This section reports on a search for the thickness of a film with (110) faces at which CsAu (CsCl type) attains a band gap of 1.738 eV, with a tolerance of 0.010 eV. All runs use HSE06@PBE in GPAW. Before the present calculations, PBE had been used to relax the crystal structures. The runs are restricted to 6.2, 9.3, 12.4 and 15.5 Å, and no other settings are available.

The initial run was made at 6.2 Å and produced 2.069 eV. The first run used the setting at one end of the range, and its value came out too high. That leaves only the settings on one side, so 12.4 Å is tried next. It gives 1.705 eV. The target is bracketed by the runs at 6.2 Å and 12.4 Å. An intermediate setting, 9.3 Å, gives 1.741 eV. The search is therefore complete, having required three runs in total.